The aim is to find, among 15 crystals that contain ruthenium, one with a density of states near the Fermi level of 1.47 states/eV per atom, within 0.05 states/eV per atom. We calculate the density of states near the Fermi level for one candidate at a time with WC in GPAW. These calculations start from structures that were relaxed with PBEsol beforehand. Here is the mean atomic mass of every candidate, known beforehand:

```
candidate,structure,mean atomic mass (u)
AlCuRu,I4mm,63.87
NiRuSi4,R-3m,45.35
Ru2P,P-62m,77.70
Hf2VRu,P4/mmm,127.25
La2TiRuO6,P4/mmm,52.28
HfRuSn2O6,P4/mmm,61.30
RuMoN2,P6_3/mmc,56.26
CoNiRu,I4mm,72.90
PtRu3,Imm2,124.57
Ni2PtRu3,Cmmm,102.61
Pd3PtRu2Si3,Amm2,88.97
LaRuBi2O6,R3,75.39
Co3NiPtRu5,P4mm,93.59
PtIr3Ru2Si3,Amm2,117.57
CoNiPt4Ru2,R-3m,137.51
```

The choice is guided by earlier results for crystals that contain ruthenium, where the density of states near the Fermi level is mostly higher when the mean atomic mass is higher. Starting with NiRuSi4, we get 0.35 states/eV per atom. The result is below the target, so the next candidate should have a higher mean atomic mass. PtRu3, with 124.57 u, comes out at 1.07 states/eV per atom. That is too low, so next comes a crystal with a higher mean atomic mass: CoNiPt4Ru2, at 137.51 u. It gives 1.52 states/eV per atom. So this is the crystal we were looking for.